The task is to pick out, from 11 crystals of space group F-43m, a crystal whose density of states near the Fermi level is 0.401 states/eV per atom within 0.020 states/eV per atom. Candidates are run one after another with MS-B86bl in VASP.

The candidates and their mean nearest-neighbour distances, known from earlier runs:

```
candidate  mean nearest-neighbour distance (Å)
HfTaAl4                                  2.740
TiAlNiCu                                 2.566
ZrHfAl4                                  2.800
ZrNi4Sn                                  2.561
ZrInNi4                                  2.565
ZrNi4Cu                                  2.480
TiAlCuPt                                 2.649
TiAlCuIr                                 2.627
TiAlCuRh                                 2.625
HfTiAl4                                  2.758
ZrZnNi4                                  2.501
```

For crystals of space group F-43m, a larger mean nearest-neighbour distance has mostly gone with a lower density of states near the Fermi level in earlier results. This guides the choice here.

First candidate: ZrInNi4, density of states near the Fermi level 0.815 states/eV per atom. Since the last result is too high, tried ZrHfAl4 (a larger mean nearest-neighbour distance, 2.800 Å) and got 0.342 states/eV per atom. Linear estimate from the last two results: target near a mean nearest-neighbour distance of 2.771 Å. Closest remaining candidate is HfTiAl4 (2.758 Å). Result: 0.362 states/eV per atom. From a linear estimate the target should lie at a mean nearest-neighbour distance of about 2.676 Å. The nearest candidate still untried is TiAlCuPt, at 2.649 Å, which gives 0.399 states/eV per atom. This crystal meets the target of 0.401 states/eV per atom. Search ended after four runs.